**Search among crystals of space group P4mm that contain sulfur for a chosen mean nearest-neighbour distance**

The question here is which of 10 crystals of space group P4mm that contain sulfur has a mean nearest-neighbour distance of 2.321 Å, within 0.020 Å. The mean nearest-neighbour distance was calculated with PBE in VASP, for one candidate at a time. The mean atomic mass of every candidate is known in advance and is listed below.

```
candidate,mean atomic mass (u)
BaHfSb2S2,103.9
HfPbSb2S2,115.6
Ta3NbS10,68.3
ScVSi2S2,36.0
SrHfSb2S2,95.6
Ta3VS10,65.3
CaHfSb2S2,87.7
KNbSO2,39.2
FeBiSO2,65.8
Mg3Pb3Se4S2,89.5
```

The choice is guided by earlier results for crystals of space group P4mm that contain sulfur: those with a higher mean atomic mass mostly also have a larger mean nearest-neighbour distance.

1. A first calculation for FeBiSO2 gives 2.145 Å.
2. Too low a value calls for a higher mean atomic mass. The next candidate is CaHfSb2S2, at 87.7 u, and it gives 2.698 Å.
3. A straight line through the last two results puts the target at a mean atomic mass of about 72.8 u. Of the candidates left, Ta3NbS10 comes nearest (68.3 u), and it gives 2.331 Å.

The search is complete: this is the crystal being looked for.